Target: a change in volume per atom of -18.02 % ± 1.00 % for Li2S (antifluorite), by adjusting the pressure. Calculations: PBEsol, Quantum ESPRESSO. Runs are only possible at the settings 5, 10, 15 and 20 GPa.

We start at 20 GPa and obtain -24.26 %. 15 GPa is tried next and gives -20.47 %. It was the only direction left, because the first run used an extreme setting and its value was too low. The last two runs, joined by a straight line, point to about 11.8 GPa. The closest setting we can use is 10 GPa, giving -15.71 %. The closest result is -15.71 % for 10 GPa, which is still outside the tolerance. Its neighbour setting gives a result on the other side of -18.02 %, so the target lies between 10 GPa and 15 GPa. A straight line through both results crosses the target at about 12.4 GPa.